Which of 9 crystals of space group P4/m has a density of states near the Fermi level of 0.754 states/eV per atom within 0.030 states/eV per atom is determined by PBEsol calculations in VASP, one candidate at a time.

The mean nearest-neighbour distance of each candidate is known from earlier calculations:

| candidate | mean nearest-neighbour distance (Å) |
|---|---|
| SrScB4C4 | 1.75 |
| Co4PdPt5 | 2.55 |
| SrTiB4C4 | 1.74 |
| In5Ni4Cu | 2.67 |
| SrZrB4C4 | 1.75 |
| SrHfB4C4 | 1.75 |
| CaTaB4C4 | 1.72 |
| Al5PtRh4 | 2.59 |
| MnFeW4B4 | 2.13 |

For crystals of space group P4/m, earlier results show mean nearest-neighbour distances and densities of states near the Fermi level rising together in most cases, and the choice of candidates follows this.

We start with SrZrB4C4, which gives 0.098 states/eV per atom. The value is below the target. A candidate with a larger mean nearest-neighbour distance, Co4PdPt5 at 2.55 Å, gives 1.426 states/eV per atom. Linear estimation from the last two results suggests a mean nearest-neighbour distance near 2.15 Å. Among the remaining crystals, MnFeW4B4 with 2.13 Å is closest and gives 0.442 states/eV per atom. After three runs, the search ends without a match. The results so far and the rule guiding the search place the wanted mean nearest-neighbour distance between 2.13 Å and 2.55 Å, and no untried candidate falls in that range. The closest result was that of MnFeW4B4, at 0.442 states/eV per atom.